To find the strain along [010] under uniaxial stress at which Al8In2Sb5P5 (Cm) has a band gap of 1.178 eV (within 0.008 eV), I ran a series of mBJ calculations in VASP. Before these calculations, the structures were relaxed with a different method, r2SCAN. It should be said that the calculations are restricted to 0, +1.5, +3 and +4.5 %.

At 0 %, the calculation gives 1.037 eV. An extreme setting was used first, and the value it produced is too low. The remaining options are all on one side, so the next run is at +1.5 %, with the result 1.133 eV.

The direction was correct but the step too short, so I went on to +3 %, which gave 1.177 eV. This lies within the tolerance, so the search ends here.